Calculations with HSE06@PBE in GPAW 26.7.0 are made one candidate at a time to find which of 11 crystals that contain cadmium has a minimum direct gap of 1.91 eV, within 0.04 eV. The calculations used structures previously relaxed with PBEsol. Each candidate is listed below with its mean atomic mass, which is already known.

```json
[
  {"candidate": "Zn3CdSe4", "structure": "Cm", "mean atomic mass (u)": 78.05},
  {"candidate": "ZnBe2Cd3Te6", "structure": "P1", "mean atomic mass (u)": 98.85},
  {"candidate": "MgCdSe2", "structure": "I-42d", "mean atomic mass (u)": 73.66},
  {"candidate": "Cd2Pb2SeS3", "structure": "P3m1", "mean atomic mass (u)": 101.80},
  {"candidate": "CaZnCd2O4", "structure": "P3m1", "mean atomic mass (u)": 49.28},
  {"candidate": "Zn3CdSe4", "structure": "Amm2", "mean atomic mass (u)": 78.05},
  {"candidate": "MgZnCd2Se4", "structure": "P3m1", "mean atomic mass (u)": 78.80},
  {"candidate": "CdPtCl6", "structure": "R-3", "mean atomic mass (u)": 65.02},
  {"candidate": "Cd2SiO4", "structure": "Pbam", "mean atomic mass (u)": 45.27},
  {"candidate": "Zn2CdHgTe4", "structure": "I-4", "mean atomic mass (u)": 119.27},
  {"candidate": "CdSi2SnO7", "structure": "C2", "mean atomic mass (u)": 36.30}
]
```

Earlier results for crystals that contain cadmium show that a higher mean atomic mass mostly comes with a smaller minimum direct gap. This trend guides the choice of candidates.

The search starts with Cd2SiO4, which gives 2.62 eV. The value lies above the target, so CdPtCl6, whose mean atomic mass is higher at 65.02 u, is calculated next. It gives 2.73 eV. The result for CdPtCl6 moved away from the target, contrary to the working rule, so the mean atomic mass does not determine the outcome alone. The search continues. Since the value exceeds the target, a crystal with a higher mean atomic mass is chosen next. This is MgZnCd2Se4, at 78.80 u, which gives 1.92 eV. This matches the target within the tolerance, so this crystal is the one sought.